At which pressure does the lattice parameter c of MgAl2SnO6 (R32) reach 12.39 Å, within 0.02 Å? This is answered with r2SCAN calculations in VASP. The available settings are limited to 0, 4, 8 and 12 GPa.

Starting at 8 GPa, the calculation gives 12.49 Å. The last result was too high. Given that pressure usually shortens the lattice parameters, 12 GPa is chosen next. It yields 12.39 Å. This meets the target of 12.39 Å within tolerance, so no further runs are needed.